## A search among single layers for a chosen electron affinity

I searched 9 single layers for an electron affinity of 3.63 eV, allowing 0.05 eV. The calculations were made with HSEsol in VASP, one candidate after another. The crystal structures had been relaxed beforehand with r2SCAN. The table below lists the band gap of each candidate, as known from earlier calculations.

```
candidate	band gap (eV)
HfS2	2.096
HfSnSe4	0.249
Bi2Sb2Te4SeS	1.099
WTe2	1.435
HfSe2	1.334
WS2	2.279
ZrSe2	1.235
WSe2	1.983
Zr3HfTe2Se4S2	0.655
```

For single layers, earlier results indicate that the electron affinity is mostly smaller where the band gap is larger. The choice of candidates followed this.

The first calculation, for Zr3HfTe2Se4S2, gave 4.89 eV. As the value was too high, I moved to WTe2, whose band gap of 1.435 eV is larger. It gave 3.70 eV. This value is too high. A larger band gap was called for, so I chose WSe2, at 1.983 eV, which gave 3.62 eV. The search can stop here, as this crystal matches the target value, 3.63 eV.